For ZnBeTeSe (R3m), the biaxial strain in the (0001) plane is sought at which the Poisson's ratio equals 0.2879 to within 0.0010. The calculations use PBEsol in Quantum ESPRESSO 7.5. Runs can be carried out at the following settings only: -3, -2, -1 and 0 %.

The initial run at -1 % gives a value of 0.2787. Since the result lies below the target and the direction is not yet known, a second run is made at -3 %, giving 0.2962. The last two runs, joined by a straight line, point to about -2.1 %. At -2 %, the nearest setting available, the result is 0.2874. The target is 0.2879, and this result falls within the tolerance. The search ends after three runs.